Calculations with PET-OMat-S, run in UPET, are used to find the biaxial strain in the (10-10) plane that gives BN (wurtzite) a maximum zone-centre phonon frequency without LO shift of 1123.5 cm⁻¹ within 2.0 cm⁻¹. Runs may be made at -1, 0, +1 and +2 %. No other settings are possible.

A first run is made at 0 %. It gives 1111.1 cm⁻¹. The result falls short of the target. To find which way to go, a further run is made at +2 %, which gives 1085.0 cm⁻¹. A straight line through the last two runs reaches the target at about -1.0 %. The nearest setting available is -1 %, which gives 1124.7 cm⁻¹. The result lies within the tolerance of the target value, so the search is complete after three runs.